## The pressure that gives NaH2ClO (Cmcm) a chosen density

For NaH2ClO (Cmcm), the aim is to locate the pressure at which the density equals 2.06 g/cm³ within 0.01 g/cm³. The runs below were done with PBEsol in VASP 6.6.1. For this question the available runs cover 0, 1.5, 3 and 4.5 GPa only.

At 0 GPa, the starting point, the calculation yields 1.85 g/cm³.

Given that pressure raises the density, a result that is too low calls for a move toward 3 GPa. The run there gives 2.05 g/cm³. The target of 2.06 g/cm³ is met at 3 GPa, where the value is 2.05 g/cm³, after two runs in total.